Which of 11 crystals of three elements has a Fermi velocity of 11.0 ×10⁵ m/s, within 0.3 ×10⁵ m/s? The Fermi velocity is calculated for one candidate at a time, with WC in ABINIT 10.8.3. Relaxation of the crystal structures had been carried out with PBEsol in advance.

For all candidates, the mean atomic mass is known beforehand. The values are listed below.

```
candidate  structure  mean atomic mass (u)
V2CO            R-3m                 32.47
TaAlCo2       P4/mmm                 81.45
TiAl2Cu        P-6m2                 41.34
NbAlCo2       P4/mmm                 59.44
HfCrC2        P4/mmm                 63.63
LiCd2Pt      Heusler                106.71
TiAl2Rh        P-6m2                 51.19
HfNbC2        P4/mmm                 73.85
TiAl2Ag        P-6m2                 52.43
LiIn2Pt      Heusler                107.92
LiGa2Pt      Heusler                 85.37
```

The choice was guided by earlier results for crystals of three elements, in which the Fermi velocity is mostly higher where the mean atomic mass is higher.

HfCrC2 is calculated first. A Fermi velocity of 3.1 ×10⁵ m/s is obtained.

The last value lies below the target. Moving to a higher mean atomic mass, LiIn2Pt (107.92 u) is calculated, and 10.8 ×10⁵ m/s is obtained.

The target 11.0 ×10⁵ m/s is thereby met, so this crystal was taken as the one looked for.